The task is to pick from 10 crystals of four elements the one whose minimum direct gap is 1.714 eV, to within 0.100 eV. Each candidate in turn is calculated with r2SCAN+rVV10, using the unnamed code. Before these calculations, each structure was relaxed with PBE. The candidates and their known mean atomic mass are as follows.

```
candidate   structure  mean atomic mass (u)
Zn2Al3GaO8         Cm                 29.24
SrAg4PbO4          C2                 79.03
Ba2TiSnO6      P4/mmm                 53.72
Sr2ZrHfO6      P4/mmm                 54.09
Au2BiSbS4          Cc                106.61
SrCaZr2O6        Pmm2                 40.61
SrCaAg4O4          C2                 62.32
ScZn2Al3O8         Cm                 27.48
Zn2Al3InO8         Cm                 32.47
BaSrAg4O4          C2                 72.04
```

Among crystals of four elements, those with a higher mean atomic mass mostly have a smaller minimum direct gap, according to earlier results. The search follows this.

Zn2Al3InO8 is tried first. Its minimum direct gap is 2.587 eV. The value is too high. Next comes Ba2TiSnO6, whose mean atomic mass is higher, at 53.72 u. It gives 2.410 eV. This lies above the target. We move to a higher mean atomic mass and pick SrAg4PbO4 (79.03 u). It gives 2.246 eV. That is too high. So we take a crystal with a higher mean atomic mass: Au2BiSbS4, at 106.61 u. It gives 1.756 eV. So Au2BiSbS4 is the answer, with 1.756 eV. In total, four runs were needed.